For SiO2 (rutile), the strain along [100] under uniaxial stress is sought at which its band gap comes to 5.11 eV, within 0.01 eV, by means of PBEsol+D3(BJ) calculations performed with Quantum ESPRESSO. The calculations start from crystal structures that had already been relaxed with PBE. Calculations are available only at -1.6, -0.8, 0, +0.8 and +1.6 %, so the answer can be given only in terms of these settings.

At +1.6 %, the initial run produces 4.95 eV. With the first run at one end of the range producing a value that was too low, only settings lying on one side were left to examine. Of these, +0.8 % came next, and the result was 4.98 eV. The last step went in the right direction but not far enough, so the next run is made further on, at 0 %, giving 5.02 eV. From a straight line through the last two results, the target should be reached at about −1.80 %, and the run at the nearest available setting, −1.6 %, yields 5.11 eV. With this value inside the tolerance, the search is complete, having taken four runs in total.